Our task is to find the share of Mo replaced by W that brings the lattice parameter b of Mo2Se3S (single layer) to 5.654 Å, within 0.001 Å. Each trial is a calculation with Stillinger-Weber, run in LAMMPS. Only a fixed set of settings can be run: 0, 25, 50, 75 and 100 %.

The first run, at 25 %, gives 5.646 Å. We are below the target so far. To learn which way to go, we calculate at 75 % as well, which gives 5.634 Å. We moved in the wrong direction. So the next run goes to the other side, to 0 %, which gives 5.654 Å. That is close enough to 5.654 Å, and we can stop here.